Here we search 15 crystals of space group F-43m that contain iron for one with a formation energy of −0.146 eV/atom, accepting a deviation of 0.030 eV/atom. The calculations, made one candidate at a time, use PET-OMat-S in UPET.

Earlier calculations have already given the mean nearest-neighbour distance of every candidate. These values are collected in the following table.

```
candidate  mean nearest-neighbour distance (Å)
LuYFe4                                   2.680
ZnCrFeCo                                 2.518
Nb4FeS8                                  2.384
AlFeNiRu                                 2.542
YNbFe4                                   2.620
FeCoPt2                                  2.639
Fe2CoGe                                  2.475
FeCoPd2                                  2.619
CrFeCoSi                                 2.446
MnFeAgGe                                 2.660
AlFeNiPt                                 2.582
FeCoNi2                                  2.438
Fe2CoSi                                  2.430
YHfFe4                                   2.643
Fe2NiSi                                  2.440
```

It helps to know a trend seen in earlier results for crystals of space group F-43m that contain iron: a larger mean nearest-neighbour distance usually comes with a higher formation energy. We rely on this trend when picking candidates. To begin with, we calculate Fe2CoSi and find a formation energy of −0.374 eV/atom. The result falls short of the target. Following the rule of thumb, we move to a larger mean nearest-neighbour distance and calculate ZnCrFeCo, whose mean nearest-neighbour distance is 2.518 Å. The result is 0.211 eV/atom. A linear estimate from the last two results suggests a mean nearest-neighbour distance of roughly 2.464 Å. Among those left, Fe2CoGe is the nearest, at 2.475 Å. Its result is −0.166 eV/atom. This crystal meets the target within the tolerance, which concludes the search.